Finding the strain along [010] under uniaxial stress at which Si3Ge3SnC (Cm) has a given uniaxial stress

Exercise: at which strain along [010] under uniaxial stress does the uniaxial stress of Si3Ge3SnC (Cm) reach 0.96 GPa, within 0.20 GPa? We answer this with calculations using PET-MAD-S 1.6 in UPET 0.3.1. Only the following settings can be computed: -1.5, -0.75, +0.75 and +1.5 %.

First, a run at −1.5 %. This gives −1.66 GPa. The value so far is too low. We know that more stretching needs more tensile stress. So the next setting is −0.75 %, on the side this points to. It gives −0.89 GPa. Fit a straight line to the last two points. The target falls at about +1.05 %. So the next run is at +0.75 %. It gives 0.67 GPa. This is closer, but the target is not yet reached. We go further, to +1.5 %. There we get 1.44 GPa. The answer is that no available setting works. The target 0.96 GPa lies between the results of the neighbours +0.75 % and +1.5 %, and both are outside the tolerance. The closest is +0.75 %, giving 0.67 GPa. A straight line through the two results reaches the target near +1.03 %.

We now collect the runs in one table. They appear in the order in which they were made.

| strain (%) | uniaxial stress (GPa) |
|---|---|
| −1.5 | −1.66 |
| −0.75 | −0.89 |
| 0.75 | 0.67 |
| 1.5 | 1.44 |